## Dependence of the minimum direct gap of InAlSb2 (P-4m2) on strain along [001] under uniaxial stress

At which strain along [001] under uniaxial stress does InAlSb2 (P-4m2) attain a minimum direct gap of 0.855 eV, to within 0.006 eV? This was determined from r2SCAN calculations performed with VASP 6.6.1. Calculations are available only at the following settings: 0, +0.8, +1.6 and +2.4 %.

The first setting, +0.8 %, gives a value of 0.893 eV. This lies above the target. A second run at 0 %, needed to determine the direction of change, yields 0.932 eV. A straight line through the last two runs reaches the target at about +1.58 %. The nearest available setting, +1.6 %, gives 0.853 eV. The result is within the tolerance, so no further runs were required.